# Finding the pressure that gives CdFe4PbB4 (Cmmm) a chosen lattice parameter a

We want to find the pressure at which CdFe4PbB4 (Cmmm) has a lattice parameter a of 2.905 Å, give or take 0.003 Å. To get there we run PET-OMat-S calculations in UPET. The list of possible settings is short: 0, 4, 8 and 16 GPa. Nothing outside that list can be run.

At 0 GPa, our first calculation comes out at 2.933 Å. The result is too high. It helps to recall that pressure usually shortens the lattice parameters. Following that, we try 4 GPa, which gives 2.917 Å. The linear estimate from the last two runs is about 7.0 GPa. We take 8 GPa, the nearest setting we have, which gives 2.903 Å. This is close enough to 2.905 Å, and we can stop after three runs.